The question here is which of 12 crystals of three elements has a Debye temperature of 488.40 K, within 20.00 K, with the Debye temperature calculated for one candidate at a time at the r2SCAN level in VASP 6.6.1.

Earlier calculations provide the mean nearest-neighbour distance for every candidate, as summarised below.

```
candidate         structure  mean nearest-neighbour distance (Å)
CaMg2Bi2              P-3m1                               2.9960
GaIn3N4               Pm-3m                               2.2888
Cs2BrCl             Heusler                               3.6702
B4SbP3                 Amm2                               1.9909
BaSiO3     cubic perovskite                               2.0526
CaSnPb2              P4/mmm                               3.4382
Hg2TeSe                 R3m                               2.7225
NbCu3S4               I-42m                               2.2922
CsPbI3               P4/mbm                               3.3564
VAlO4                  Cmcm                               1.7391
Sn2Te3Se               R-3m                               2.8741
KMgF3      cubic perovskite                               2.1500
```

The choice of candidates was guided by earlier results for crystals of three elements, in which a larger mean nearest-neighbour distance is mostly accompanied by a lower Debye temperature.

NbCu3S4 is taken as the first candidate and yields 270.12 K. Because the last value is too low, B4SbP3 is chosen next for its smaller mean nearest-neighbour distance of 1.9909 Å, yielding 809.43 K. The linear estimate points to a mean nearest-neighbour distance of about 2.1703 Å, and among the crystals still available KMgF3, at 2.1500 Å, lies closest. It gives 578.35 K. Joining the last two results by a straight line suggests a mean nearest-neighbour distance near 2.2119 Å. The nearest remaining candidate is GaIn3N4, with 2.2888 Å, for which the result is 536.75 K. In this case the search was unsuccessful. Its guiding rule and the data gathered indicate that the wanted crystal would have a mean nearest-neighbour distance between 2.2888 Å and 2.2922 Å. Because no untested candidate lies within that interval, the search stopped at this point, with GaIn3N4's value of 536.75 K as the nearest result.